### Target band gap of ZrTiSeS3O2 (single layer): determination of the required biaxial strain in its plane

For ZrTiSeS3O2 (single layer), the biaxial strain in its plane giving a band gap of 0.845 eV within 0.020 eV is located with PBEsol calculations in GPAW. Runs are restricted to 0, +1, +2 and +4 %, and no other settings can be used.

A first run is made at 0 %, giving 0.611 eV. The opening run at the outermost setting gave too low a value. The search was accordingly continued on the only side left, with +1 %, for which 0.733 eV was obtained. A straight line through the last two runs reaches the target at about +1.9 %. The nearest available setting is +2 %, which gives 0.848 eV. Since the target is reached within the tolerance, the search is complete.